## Search over thickness of a film with (10-10) faces for a target minimum direct gap in TiSiC2 (P6_3mc)

Calculations with PBE in GPAW 26.7.0 were run to find the thickness of a film with (10-10) faces that brings the minimum direct gap of TiSiC2 (P6_3mc) to 1.019 eV, within 0.030 eV. For this search, the permitted settings are 5.6, 8.4, 11.2 and 14 Å and no others.

At 8.4 Å, the first run gives 0.671 eV. Too low so far. A single run cannot show the direction, so the next run is at 14 Å, which gives 0.530 eV. Wrong direction. Going to the other side, to 5.6 Å, gives 1.032 eV. That is close enough to 1.019 eV, so the search stops after three runs.